At which strain along [0001] under uniaxial stress does the band gap of LiSbTe2 (P-3m1) come to 0.78 eV, within 0.01 eV? This is answered by r2SCAN calculations carried out in VASP 6.6.1. Calculations can be carried out only at -3, -2, -1 and 0 %.

The first run, at 0 %, gives 0.86 eV. The opening run at the outermost setting gave too high a value. The search was accordingly continued on the only side left, with -1 %, for which 0.82 eV was obtained. The linear estimate based on the last two runs is -2.0 %. Taking the nearest available setting, -2 %, yields 0.78 eV. This is within the tolerance, and the search ends.